Screening films with (11-20) faces for a target ionisation energy

Among 11 films with (11-20) faces, one with an ionisation energy of 9.480 eV, within 0.050 eV, is sought. Calculations with MS2 in VASP are run one candidate at a time. Before these calculations, the structures had been relaxed with r2SCAN.

Earlier calculations give the band gap of each candidate. The table lists these values.

```
candidate	crystal structure	film	band gap (eV)
SiSn(11-20)	wurtzite	4.2 Å, H-capped	3.1
Al3Ga2Sb5(11-20)	R3m	8.7 Å	0.9
Cd2SeS(11-20)	P3m1	6.3 Å	2.2
Pb2SeS(11-20)	R-3m	4.3 Å	1.8
MgCdSeS(11-20)	P3m1	10.4 Å	2.4
AlBPN(11-20)	P3m1	6.3 Å	2.3
CdPbTeSe(11-20)	R3m	8.5 Å	1.2
CdHgSeS(11-20)	R3m	8.5 Å	1.3
CsAsF6(11-20)	R-3	11.1 Å	6.2
AlInAs2(11-20)	P3m1	4.1 Å	2.1
Si2GeSn(11-20)	R3m	10.3 Å, H-capped	1.4
```

Earlier results for films with (11-20) faces show a trend. Those with a larger band gap mostly have a higher ionisation energy. We use this to guide the choice.

We start with SiSn(11-20), which gives 5.683 eV. The value falls short of the target. CsAsF6(11-20), whose band gap is larger at 6.2 eV, is calculated next. It gives 9.472 eV. The value fits the target within the tolerance. The search ends after two runs.